Which of 11 crystals of three elements has an elastic constant C12 of 86.2 GPa, within 4.0 GPa? To answer this, the elastic constant C12 is computed for each candidate in turn, with CHGNet 0.3.0 in the chgnet package.

The table below lists the volume per atom of each candidate as obtained in earlier calculations.

```json
[
  {"candidate": "LiGa2Ni", "structure": "Heusler", "volume per atom (Å³)": 13.02},
  {"candidate": "Sr3PbO", "structure": "Pm-3m", "volume per atom (Å³)": 28.42},
  {"candidate": "NdRh3B", "structure": "Pm-3m", "volume per atom (Å³)": 15.51},
  {"candidate": "MoTeO6", "structure": "P4/mmm", "volume per atom (Å³)": 14.20},
  {"candidate": "LiZnP", "structure": "half-Heusler", "volume per atom (Å³)": 15.70},
  {"candidate": "BaTaO3", "structure": "cubic perovskite", "volume per atom (Å³)": 14.11},
  {"candidate": "MgBe2As2", "structure": "P-3m1", "volume per atom (Å³)": 16.21},
  {"candidate": "HgCdSe2", "structure": "P-4m2", "volume per atom (Å³)": 30.33},
  {"candidate": "MoTe2O9", "structure": "P4/mmm", "volume per atom (Å³)": 14.19},
  {"candidate": "LiTiO2", "structure": "P4/mmm", "volume per atom (Å³)": 8.82},
  {"candidate": "SrIn2As2", "structure": "P6_3/mmc", "volume per atom (Å³)": 30.01}
]
```

For crystals of three elements, a larger volume per atom has in earlier results usually been accompanied by a lower elastic constant C12. The next candidate was selected accordingly. The first calculation, for MoTe2O9, yields an elastic constant C12 of 15.5 GPa. The value falls short of the target. The next candidate therefore has a smaller volume per atom: LiTiO2, at 8.82 Å³, which gives 119.3 GPa. By a straight line through the last two points, the target corresponds to a volume per atom of about 10.53 Å³. LiGa2Ni, with 13.02 Å³, is the closest of the remaining crystals and gives 84.2 GPa. This crystal is therefore the one sought.